Goal: find the strain along [110] under uniaxial stress at which RbCl (CsCl type) has a maximum zone-centre phonon frequency without LO shift of 107.50 cm⁻¹ within 0.60 cm⁻¹, using PBEsol calculations in GPAW. Sampling is restricted to 0, +1.2, +2.4 and +3.6 %, with nothing in between.

A first calculation at 0 % returns 103.40 cm⁻¹. A first run at the outermost setting fell short, giving a value that was too low. Settings on the opposite side are all that remain. At +1.2 %, the result is 107.70 cm⁻¹. The target of 107.50 cm⁻¹ is met within the tolerance, and the search is complete after two runs.